The question is at which strain along [111] under uniaxial stress the mean nearest-neighbour distance of Si (diamond) reaches 2.3564 Å, within 0.0020 Å. Calculations with RPBE in SIESTA answer it. The calculations cover only the settings -3, -2, -1 and 0 %.

The search starts at -3 %. This gives 2.3427 Å.

The next run uses -2 % and gives 2.3557 Å. This choice follows from the last result, which was too low, and from the fact that stretching a crystal usually moves its atoms apart.

The result is close enough to the target. The search took two runs.